We sought the pressure at which the lattice parameter c of ScInCdO4 (R3m) reaches 27.28 Å, within 0.03 Å, using PBEsol calculations in VASP. Runs are available at 0, 2.5, 5, 7.5 and 10 GPa and at no other settings.

Starting at 0 GPa, we obtain 27.85 Å.
Because pressure usually shortens the lattice parameters, a result that is too high points towards 5 GPa. The calculation at that setting gives 27.54 Å.
The last two values, joined by a straight line, point to about 9.2 GPa. Since 10 GPa is the closest available setting, it was used next and gives 27.27 Å.
This meets the target within the tolerance, and the search is therefore complete.